### Which biaxial strain in the (001) plane gives TbAl4 (Imma) the density we want

At what biaxial strain in the (001) plane does the density of TbAl4 (Imma) come to 4.78 g/cm³ (within 0.01 g/cm³)? To find out, we ran MACE-MPA-0 calculations in MACE 0.3.16. Runs can only be done at the following settings: -3, -2, -1 and 0 %.

Starting at -3 %, we get 4.84 g/cm³.

We know that stretching a crystal usually lowers its density. With the current value too high, that points toward -1 %, which comes out at 4.72 g/cm³.

Drawing a straight line through the last two results puts the target near -2.0 %. We run the closest setting, -2 %, and get 4.78 g/cm³.

This is close enough to the target of 4.78 g/cm³, which ends the search after three runs.

Every run from the steps above, in order:

\begin{tabular}{lr}
\hline
strain (\%) & density (g/cm³) \\
\hline
-3 & 4.84 \\
-1 & 4.72 \\
-2 & 4.78 \\
\hline
\end{tabular}